Here the task is to find which share of S replaced by Te gives W2MoSe3S3 (single layer) a lattice parameter a of 3.305 Å, within 0.009 Å, and PBE calculations in GPAW do the work. Keep in mind, though, that runs are possible at 0, 33.3, 66.7 and 100 % and nowhere in between.

The first run is at 0 %, and it comes out at 3.251 Å. An extreme setting was tried first, and its value is too low. The search therefore moves to the remaining side, starting with 66.7 %, which yields 3.369 Å. Following a straight line through the last two results lands us near 31 %. Running at the closest setting, 33.3 %, we get 3.307 Å. That result is within the tolerance, and the search ends.